**Selecting from films that contain indium a crystal with a chosen ionisation energy**

Here the search runs over 15 films that contain indium. The aim is an ionisation energy of 5.8 eV, within 0.1 eV, and each candidate is calculated separately with PBE in VASP. Earlier calculations give the band gap of every candidate. These values are collected in the following table.

```json
[
  {"candidate": "Ga2In3Sb4As(11-20)", "crystal structure": "R3m", "film": "6.8 Å", "band gap (eV)": 0.322},
  {"candidate": "Ga3InP4(11-20)", "crystal structure": "P3m1", "film": "5.9 Å", "band gap (eV)": 1.141},
  {"candidate": "In4CdAs4S(11-20)", "crystal structure": "R3m", "film": "8.7 Å", "band gap (eV)": 0.878},
  {"candidate": "GaInAsP(100)", "crystal structure": "Pmn2_1", "film": "6.2 Å", "band gap (eV)": 0.623},
  {"candidate": "ZnAlInS4(11-20)", "crystal structure": "R3m", "film": "9.9 Å", "band gap (eV)": 1.311},
  {"candidate": "InBPN(11-20)", "crystal structure": "R3m", "film": "8.5 Å", "band gap (eV)": 0.177},
  {"candidate": "InSb(110)", "crystal structure": "zinc blende", "film": "9.3 Å", "band gap (eV)": 0.704},
  {"candidate": "Al2InAs2P(100)", "crystal structure": "Imm2", "film": "8.2 Å", "band gap (eV)": 1.236},
  {"candidate": "InAu2BiSb2(11-20)", "crystal structure": "R3m", "film": "4.6 Å", "band gap (eV)": 0.499},
  {"candidate": "ScInO3(100)", "crystal structure": "C2/m", "film": "11.6 Å", "band gap (eV)": 1.950},
  {"candidate": "AlGaInP3(11-20)", "crystal structure": "P3m1", "film": "4.0 Å", "band gap (eV)": 2.029},
  {"candidate": "KInS2(11-20)", "crystal structure": "R-3m", "film": "5.9 Å", "band gap (eV)": 1.655},
  {"candidate": "Al2GaInN4(010)", "crystal structure": "Cm", "film": "8.1 Å", "band gap (eV)": 1.357},
  {"candidate": "In2MoO6(001)", "crystal structure": "P4_2/mnm", "film": "19.3 Å", "band gap (eV)": 1.057},
  {"candidate": "In3AsPN(11-20)", "crystal structure": "P3m1", "film": "6.1 Å", "band gap (eV)": 0.382}
]
```

Earlier results for films that contain indium show that those with a larger band gap mostly have a higher ionisation energy. This guides the choice of the next candidate.

1. For InSb(110), the first candidate, the calculation gives an ionisation energy of 4.6 eV.
2. To bring the value up, we move to a larger band gap and take AlGaInP3(11-20), at 2.029 eV. The calculation gives 5.7 eV.

Its result lies within the tolerance of the target, so this is the crystal sought, found after two runs.